Calculations with rev-vdW-DF2 in VASP 6.6.1 are carried out at several values of the biaxial strain in the (001) plane until the band gap of HfCl4 (P2/c) lies within 0.005 eV of 3.816 eV. Runs can be performed only at -2, -1, 0, +1 and +2 %.

The initial run is made at -2 % and gives 3.786 eV. The search began at the end of the range. That first value was too low. So the remaining settings all lie on one side. Next comes 0 %, which gives 3.841 eV.

A linear estimate from the last two results places the target near -0.9 %. The closest setting that can be used is -1 %, which yields 3.813 eV. The result meets the target within the tolerance, and the search stops here, after three runs.

The complete sequence of runs is tabulated below.

| strain (%) | band gap (eV) |
|---|---|
| -2 | 3.786 |
| 0 | 3.841 |
| -1 | 3.813 |